At which biaxial strain in its plane does the electron affinity of As2Te3 (single layer) come to 3.91 eV, within 0.02 eV? We settle this by calculations with PBE0@PBE in GPAW. All structures were first relaxed with PBEsol and then used as they were. Calculations are available only at the following settings: -0.8, 0, +0.8 and +1.6 %.

At -0.8 %, the first run gives 3.56 eV. The opening run was placed at the edge of the range of settings. Its result fell short of the target, which leaves only the settings on one side to explore. Moving to +0.8 % gives 3.80 eV. A linear estimate from the last two points puts the target near +1.53 %, so we run at +1.6 %, the closest setting, and obtain 3.91 eV. This is close enough to 3.91 eV to end the search, which took three runs in total.

The following table gathers the runs described in this section, arranged in the order in which they were performed.

| strain (%) | electron affinity (eV) |
|---|---|
| -0.8 | 3.56 |
| 0.8 | 3.80 |
| 1.6 | 3.91 |